## Finding a crystal of the required effective electron mass among crystals that contain antimony

Aim: find among 11 crystals that contain antimony one whose effective electron mass is 0.24 mₑ, within 0.03 mₑ. Candidates are run one by one with PBE+D3(BJ) in VASP.

Values of band gap already calculated for the candidates:

```
candidate    structure  band gap (eV)
Al4Ga2Sb3P3         Pm           0.38
TlSbO2            P4mm           1.14
CuSbP2Se6        P-31c           0.54
MgSbSe3            R-3           0.85
Mg2SbI             R3m           0.34
Sb2S2IBr        Pmn2_1           1.70
YBi2SbS6            Cm           0.99
Nb2BiSbCl16         C2           1.56
AuSbP2Se6           C2           0.81
LiSbBr2F2       Pmn2_1           2.76
HgSbS3             P-1           0.79
```

The choice is steered by earlier results for crystals that contain antimony, in which band gap and effective electron mass mostly rise together, a larger band gap going with a larger effective electron mass.

1. A first run on Al4Ga2Sb3P3 returns an effective electron mass of 0.17 mₑ.
2. Since that is too low, HgSbS3 is run next for its larger band gap (0.79 eV). It gives 0.22 mₑ.

That is the one. Two runs in all.